This search determines the biaxial strain in its plane that brings the band gap of NbReS4 (single layer) to 0.905 eV, within 0.020 eV. Calculations use PBE and are performed in VASP 6.6.1. Runs are available only at the following settings: 0, +0.8, +1.6 and +2.4 %.

The initial calculation at 0 % yields 1.225 eV. Run 1 was made at an extreme setting, and its result was too high. The search therefore continues on one side only, with +0.8 %. Result: 1.068 eV. A straight line through the last two runs reaches the target at about +1.63 %. The nearest available setting is +1.6 %, which gives 0.902 eV. The tolerance is met. No further runs are made.

All runs described above are listed below in order of execution.

| strain (%) | band gap (eV) |
|---|---|
| 0 | 1.225 |
| 0.8 | 1.068 |
| 1.6 | 0.902 |